At which number of layers does the electron affinity of Ge2SeS (P2_1/m) come to 3.33 eV, within 0.01 eV? This is determined from HSE06@PBE calculations carried out in GPAW 26.7.0. All values refer to crystal structures that had been relaxed with rev-vdW-DF2 in an earlier step. The available runs are restricted to 1, 2, 3 and 4 layers, and no intermediate settings can be computed.

The search begins at 4 layers, where the value is 3.42 eV. The search began at an extreme of the available settings. The value obtained there was too high, which leaves only settings on one side. Of these, 2 layers is taken next and gives 3.33 eV. The target, 3.33 eV, is thus reached within the tolerance after two runs.